Calculations with PET-OMat-S+D3(BJ) in UPET 0.3.1 determine which strain along [110] under uniaxial stress brings the transverse strain of AlAsSe2S2 (P-4) to -0.9 %, within 0.1 %. The settings at which a run can be performed are -2, -1, +1 and +2 %, and no intermediate values are available.

Run 1 is made at -2 %. Result: 0.9 %. +1 % is chosen next because the value so far is too high and a crystal that is stretched in one direction usually shrinks across it. It gives -0.5 %. The last two runs define a straight line that meets the target at about +1.9 %. At +2 %, the nearest setting available, the result is -0.9 %. This meets the target of -0.9 % within the tolerance, and the search is complete after three runs.